This section determines the biaxial strain in the (0001) plane required for ScAl2N3 (P3m1) to reach a volume per atom of 12.028 Å³ within 0.040 Å³. All runs were performed in UPET at the PET-OMat-S level. Calculations are available only at -1, 0, +1 and +2 %.

The first run, at 0 %, gave 11.956 Å³. It is known that stretching a crystal usually gives it more volume. Because the current value is too low, +2 % was chosen next, and it yielded 12.327 Å³. With the target between the values at 0 % and +2 %, an intermediate setting of +1 % was chosen. This yielded 12.143 Å³. No setting meets the target. The target of 12.028 Å³ lies between the results for the neighbouring settings 0 % and +1 %, but neither is within the tolerance. The closest result, 11.956 Å³, was obtained with 0 %. Linear interpolation between the two results reaches the target at about +0.4 %.